From a set of 9 crystals of space group Pm, a crystal with a shear modulus of 25.30 GPa, within 3.00 GPa, is to be found by successive PET-MAD-S 1.6 calculations with UPET 0.3.1.

Below, the candidates are given with the formation energy known from earlier calculations.

```
candidate,formation energy (eV/atom)
Pd5Pt3Si7Ge,-0.5703
Si3CN4,-0.4925
Ga2In2SbN3,-0.0605
Ti3NbSi2Ge2,-0.4651
Cu3Ag3Sn2,0.0941
HfTiSiGe,-0.7353
Li2SeC2SN2,-0.4061
HfSi2Ge2SnN8,-0.6820
HfTi7Si8,-0.8007
```

Candidates are selected on the basis that, for crystals of space group Pm, earlier results mostly link a higher formation energy with a lower shear modulus.

The first candidate, Ga2In2SbN3, yields a shear modulus of 42.90 GPa.

A higher formation energy is sought next because the value is too high, and Cu3Ag3Sn2, with a formation energy of 0.0941 eV/atom, gives 24.28 GPa.

With this value, the target of 25.30 GPa is reached, and this crystal was taken as the answer after two runs.